**NiS (NiAs type): finding the thickness of a film with (10-10) faces that gives a chosen surface energy**

The task is to find the thickness of a film with (10-10) faces that gives NiS (NiAs type) a surface energy of 0.343 J/m², to within 0.006 J/m². The surface energy is calculated with PBE in VASP. The settings open to calculation are 6, 9, 11.9 and 14.9 Å.

We begin at 11.9 Å. The result is 0.446 J/m². The first result is too high. A second run at 9 Å is needed to see the trend, and it gives 0.444 J/m². The last step went the right way but not far enough. The next run, further on at 6 Å, gives 0.342 J/m². This meets the target of 0.343 J/m² within the tolerance. The search stops after three runs.